**A target mean nearest-neighbour distance among crystals of space group P-3m1**

The question here is which of 14 crystals of space group P-3m1 has a mean nearest-neighbour distance of 2.47 Å, within 0.04 Å. We calculate the mean nearest-neighbour distance for one candidate at a time, using r2SCAN in the unnamed plane-wave code. Each candidate's mean atomic mass is already available and is shown in the table.

<table>
<tr><th>candidate</th><th>mean atomic mass (u)</th></tr>
<tr><td>WMo2Se9</td><td>91</td></tr>
<tr><td>LiTiS2</td><td>30</td></tr>
<tr><td>ZrWN2</td><td>76</td></tr>
<tr><td>MgBe2N2</td><td>14</td></tr>
<tr><td>HfMo3N4</td><td>65</td></tr>
<tr><td>GaIn2Sb3</td><td>111</td></tr>
<tr><td>Hf2TiC3</td><td>73</td></tr>
<tr><td>CuAuSn2</td><td>124</td></tr>
<tr><td>SnSiO4</td><td>35</td></tr>
<tr><td>Zr2SiN3</td><td>42</td></tr>
<tr><td>ZrHf2O6</td><td>60</td></tr>
<tr><td>Zr2TiN3</td><td>45</td></tr>
<tr><td>WMo2O9</td><td>43</td></tr>
<tr><td>AlIn2Sb3</td><td>104</td></tr>
</table>

Earlier results suggest a useful rule for crystals of space group P-3m1: those with a higher mean atomic mass mostly have a larger mean nearest-neighbour distance. The search followed this rule.

1. We start with Zr2TiN3, which gives 2.22 Å.
2. Since the value is too low, the next choice is HfMo3N4, with a higher mean atomic mass of 65 u. Its result is 2.19 Å.
3. The result for HfMo3N4 moved away from the target, against the rule of thumb, so the mean atomic mass is not all that counts. We continue the search. Since the value is too low, the next choice is WMo2Se9, with a higher mean atomic mass of 91 u. Its result is 2.44 Å.

Since this crystal meets the target, we stop here.